## Adjusting strain along [110] under uniaxial stress to bring ZnTe (zinc blende) to a target density

For ZnTe (zinc blende) I look for the strain along [110] under uniaxial stress that brings the density to 5.65 g/cm³, give or take 0.01 g/cm³, using PBE+D3(BJ) in Quantum ESPRESSO 7.5. I can only run the calculations at -1.5, 0, +1.5 and +3 %.

At 0 % the first run gives 5.69 g/cm³. The value so far is too high. Since stretching a crystal usually lowers its density, I moved to +3 %, which gives 5.62 g/cm³. From a straight line through the last two runs the target should lie at about +1.7 %. At +1.5 %, the closest I can use, I get 5.65 g/cm³. That is within the tolerance, so I stop here after three runs.

Below is each run from the steps above, kept in the order I carried them out.

```
strain (%)  density (g/cm³)
0                      5.69
3                      5.62
1.5                    5.65
```